Tuning the minimum direct gap of SiGeO4 (Ima2) by pressure

Using VASP with PBE+D3(BJ), the search determines the pressure at which the minimum direct gap of SiGeO4 (Ima2) equals 4.12 eV, within a tolerance of 0.01 eV. The structures used here were relaxed beforehand with PBE, a separate method from the one used for the properties. Runs are possible only at the following settings: 0, 1.5, 3 and 6 GPa.

The first run, at 0 GPa, gives 3.89 eV. With the starting setting at the edge of what is available and its result below the target, the search can only proceed in one direction. It moves to 3 GPa, where the calculation returns 4.01 eV.

Drawing a straight line through the two most recent results puts the target near 5.8 GPa, so the next run uses the closest available setting, 6 GPa, and obtains 4.12 eV. With this, the target of 4.12 eV is met within the tolerance, and no further runs are needed.